### Which biaxial strain in the (0001) plane brings NbSi7C8 (P3m1) to the wanted volume per atom

You wanted to know at which biaxial strain in the (0001) plane NbSi7C8 (P3m1) has a volume per atom of 11.130 Å³, to within 0.040 Å³. I ran PET-MAD-S 1.6 in UPET 0.3.1 at several settings to find out. Runs are possible at -1.5, 0, +1.5 and +3 % and at no setting in between.

The run at 0 % came first, with 10.827 Å³.

With the current value too low, and given that stretching a crystal usually gives it more volume, the sensible next step was +1.5 %. It produced 11.108 Å³.

With that, the target of 11.130 Å³ is met within the tolerance, and the search is done.